## Finding the right biaxial strain in the (0001) plane for a chosen mean nearest-neighbour distance in C (R-3m)

We look for the biaxial strain in the (0001) plane that gives C (R-3m) a mean nearest-neighbour distance of 1.406 Å, within 0.003 Å. Each run is a rev-vdW-DF2 calculation in VASP 6.6.1. Runs were possible at a fixed set of settings only. These were -2.4, -1.2, 0, +1.2 and +2.4 %.

We start at +1.2 %. The result is 1.441 Å.

The current value is too high. Here the physics helps, since stretching a crystal usually moves its atoms apart. The next setting is therefore -1.2 %. It gives 1.406 Å. The value is within the tolerance. No further runs are needed.